Among 15 crystals that contain sulfur, one with a band gap of 1.01 eV, within 0.10 eV, is sought. Candidates are calculated one at a time with PBEsol in VASP. These calculations use structures previously relaxed with r2SCAN. For all candidates the mean atomic mass is known beforehand:

```
candidate           mean atomic mass (u)
Mg3Zn2Cd3S8 (Pm)                    49.8
CsCSN (Pnma)                        47.7
Zn3Pb3Se4S2 (P4mm)                  99.8
ZrWSn2Se4S4 (P2)                    79.7
Hg4Te2SeS (P3m1)                   146.1
Zn5HgSe2S4 (Cm)                     67.8
Hf2Si2SO7 (Cm)                      46.4
Pb5Se2S3 (Immm)                    129.0
Cs2MnS2 (Ibam)                      77.0
HfTiS4 (Pc)                         59.1
NaAgGeS3 (P2_1)                     49.9
Cs2TaAgS4 (Fddd)                    85.4
Pb7SeS6 (C2/m)                     123.0
Rb2TaAgS4 (Fddd)                    73.5
KOs2S6 (Fd-3m)                      68.0
```

Among crystals that contain sulfur, a higher mean atomic mass mostly goes with lower values of band gap, according to earlier results. The search uses this.

The search starts with HfTiS4: 0.27 eV. Too low. Moving to a lower mean atomic mass, the next candidate is Hf2Si2SO7 (46.4 u), which yields 3.35 eV. A linear estimate from the last two results points to a mean atomic mass of about 56.0 u. The nearest remaining candidate is NaAgGeS3, at 49.9 u, which gives 1.42 eV. After three runs, the search ends without a match. The mean atomic mass sought lies between 49.9 u and 59.1 u, and none of the remaining candidates has a value there. The nearest was NaAgGeS3's, at 1.42 eV.